Using Quantum ESPRESSO with r2SCAN, candidates among 11 crystals that contain sulfur are calculated one by one until one has a minimum direct gap of 0.668 eV, within 0.100 eV. Structures used here were first relaxed at the PBEsol level. Listed below is the mean atomic mass of every candidate, known in advance.

<table>
<tr><th>candidate</th><th>structure</th><th>mean atomic mass (u)</th></tr>
<tr><td>Ta2S5</td><td>Pbam</td><td>74.60</td></tr>
<tr><td>ZnHgS2</td><td>P3m1</td><td>82.52</td></tr>
<tr><td>ScCuS2</td><td>P3m1</td><td>43.16</td></tr>
<tr><td>BaS2</td><td>C2/c</td><td>67.15</td></tr>
<tr><td>Cd4HgS5</td><td>P6_3mc</td><td>81.05</td></tr>
<tr><td>RuSO</td><td>Pmn2_1</td><td>49.71</td></tr>
<tr><td>LiAgS2</td><td>Pnnm</td><td>44.73</td></tr>
<tr><td>CdS2</td><td>Pa-3</td><td>58.84</td></tr>
<tr><td>SrS</td><td>rock salt</td><td>59.84</td></tr>
<tr><td>MgS</td><td>rock salt</td><td>28.18</td></tr>
<tr><td>La4S3O3</td><td>P2/m</td><td>69.98</td></tr>
</table>

Guide for the choice: in earlier results for crystals that contain sulfur, a higher mean atomic mass mostly comes with a smaller minimum direct gap.

First candidate: BaS2, with a minimum direct gap of 1.879 eV. To bring the value down, ZnHgS2 is chosen (mean atomic mass 82.52 u, higher). Result: 0.746 eV. Match found. The search ends with this crystal.